Finding the strain along [100] under uniaxial stress that gives GeSnO4 (Pmn2_1) the wanted volume per atom

To find the strain along [100] under uniaxial stress that gives GeSnO4 (Pmn2_1) a volume per atom of 10.86 Å³ (within 0.01 Å³), I ran LAMMPS with rigid-ion Morse at several settings. We can only run it at 0, +1.5, +3 and +4.5 %.

The first run, at 0 %, gave 10.64 Å³. The value is too low. From physics, stretching a crystal usually gives it more volume. So the next run uses +1.5 %. The result is 10.71 Å³. Drawing a straight line through the last two points gives about +4.7 %. The closest I could run was +4.5 %, which gave 10.87 Å³. This lies within the tolerance of the target. The search took three runs.